We want the Fermi velocity of Ni2SbAs (P-6m2) to come to 5.760 ×10⁵ m/s, within 0.020 ×10⁵ m/s, and ask which pressure achieves this. The answer comes from PBEsol calculations in FLEUR. The crystal structures used here had been relaxed beforehand with PBE. We can carry out runs at 0, 2, 4 and 8 GPa and at no other settings.

The search opens with a run at 0 GPa, which gives 5.575 ×10⁵ m/s. An extreme setting was used first, and it produced a value below what we want. The search can only go one way from there. The next run, with 4 GPa, gives 5.771 ×10⁵ m/s. This meets the tolerance, and no further runs are needed. Interpolation between the runs places exactly 5.760 ×10⁵ m/s at about 3.78 GPa.